**KI (rock salt): the share of I replaced by Cl that gives the wanted refractive index**

The share of I replaced by Cl at which the refractive index of KI (rock salt) reaches 1.61, within 0.01, is sought by calculations with PBEsol in VASP. Calculations are available for 0, 25, 50, 75 and 100 % only.

Starting at 100 %, a value of 1.54 is obtained. Since the value at the extreme setting was already too low, the search is limited to the settings on one side. 75 % is tried next and gives 1.58. Linear estimation from the last two results gives about 56 %. At 50 %, the nearest setting available, 1.63 is obtained. The target of 1.61 falls between the results for 50 % and 75 %, which are adjacent settings, yet neither result is within the tolerance. 50 % comes closest, at 1.63. A straight line between the two results gives about 60 %.